For ZrHf2TiO8 (Pm), the biaxial strain in the (010) plane giving a density of 7.535 g/cm³, within 0.020 g/cm³, was sought. The runs used PBEsol in VASP. Runs were available for 0, +1.5, +3 and +4.5 %, and only for these.

Starting at 0 %, the calculation returned 7.829 g/cm³. +1.5 % was run next and gave 7.677 g/cm³. It lay on the side indicated by physics, since stretching a crystal usually lowers its density and the value so far had been too high.

Taking a straight line through the previous two runs, the target lay at about +2.9 %. +3 % was the nearest setting available and gave 7.526 g/cm³. This was within the tolerance, and the search ended after three runs.